Target: a band gap of 0.264 eV (tolerance 0.006 eV) for Na2SeO (P-6m2), to be reached by adjusting the pressure. Method PBE+D3, code Quantum ESPRESSO. Before these calculations, all structures were relaxed with PBE. Only the settings 0, 2.5, 5 and 10 GPa are available for runs.

A first calculation at 0 GPa yields 0.321 eV.

Too high at the extreme setting, so the next run moves inward. At 2.5 GPa the result is 0.303 eV.

The last two results, joined by a straight line, reach the target at about 7.9 GPa. At 10 GPa, the nearest available setting, the result is 0.194 eV.

A straight line through the last two runs reaches the target at about 5.2 GPa. The nearest available setting is 5 GPa, which gives 0.264 eV.

That meets the target of 0.264 eV. Search complete.